# Density of HfWN2 (P-6m2) as a function of strain along [0001] under uniaxial stress

The question is: what strain along [0001] under uniaxial stress brings the density of HfWN2 (P-6m2) to 14.89 g/cm³, to within 0.01 g/cm³? The calculations use PBE in ABINIT 10.8.3. The available settings are -2.4, -1.6, -0.8 and 0 %. Values between them cannot be run.

At −2.4 %, the first run gives 14.94 g/cm³. The next run uses −0.8 % and gives 14.84 g/cm³. This choice follows from two facts: the value so far is too high, and stretching a crystal usually lowers its density.

A straight line through the last two runs reaches the target at about −1.60 %. The nearest available setting is −1.6 %, and it gives 14.89 g/cm³. The value is close enough to the target of 14.89 g/cm³, so no further run is needed.